The target is an isotopically pure lattice thermal conductivity at 300 K of 72.46 W/(m K) for SiO2 (rutile), with a tolerance of 2.00 W/(m K). We vary the biaxial strain in the (001) plane and compute each setting with PBEsol in VASP. Runs are possible only at -0.8, 0, +0.8 and +1.6 %, and the search therefore stays within this set.

Starting at 0 %, we find 85.41 W/(m K). This is too high, and one run does not show which way to go, so we make a second run at −0.8 %. It gives 96.98 W/(m K). Drawing a straight line through the last two results, we expect the target at about +0.90 %. The run at +0.8 %, the nearest setting, yields 73.85 W/(m K). With this result inside the tolerance around the target of 72.46 W/(m K), the search concludes after three runs.